# Which biaxial strain in the (001) plane gives Si2GeN4 (Pm) the wanted density?

The aim is a density of 3.982 g/cm³ for Si2GeN4 (Pm), within 0.006 g/cm³, by changing the biaxial strain in the (001) plane. Each setting was calculated with PET-MAD-S 1.6, using UPET. Since the calculations can only be done at -0.8, 0, +0.8 and +1.6 %, the question really comes down to which of these settings gets closest.

A first run at +1.6 % gives 3.905 g/cm³. The current result is too low, and stretching a crystal usually lowers its density. Putting those two together, the next setting to try was 0 %. It gave 3.981 g/cm³. This result is within the tolerance, which ends the search.